The target is a lattice parameter a of 6.72 Å for TiVSi (R3m), within 0.02 Å. To find the pressure that gives it, runs with PBEsol in VASP 6.6.1 were made. Calculations can only be run at 0, 3, 6 and 12 GPa.

A first run at 0 GPa results in 6.87 Å.

It is known that pressure usually shortens the lattice parameters. As the current value is too high, the next setting is 3 GPa, and it gives 6.82 Å.

Still short of the target after a step in the right direction, the search moves on to 12 GPa, which gives 6.69 Å.

At 6 GPa, between 3 GPa and 12 GPa, where the target is bracketed, the value is 6.77 Å.

No setting reaches the target. The results for the neighbouring settings 6 GPa and 12 GPa lie on either side of 6.72 Å, but neither is within the tolerance. Closest is 12 GPa, at 6.69 Å. A straight line between the two results crosses 6.72 Å at about 9.8 GPa.